Target: a volume per atom of 21.45 Å³ for LaMnGe (P4/nmm), within 0.02 Å³. The setting varied is strain along [001] under uniaxial stress, and each run is carried out with BEEF-vdW in VASP. Runs are possible at -2, -1, 0, +1 and +2 % and at no other setting.

Starting at 0 % gives a value of 21.62 Å³. Because stretching a crystal usually gives it more volume and the current value is too high, the workflow selects -2 % as the next setting. It returns 21.45 Å³. At -2 % the result, 21.45 Å³, lies within tolerance of the target of 21.45 Å³, and the search ends after two runs.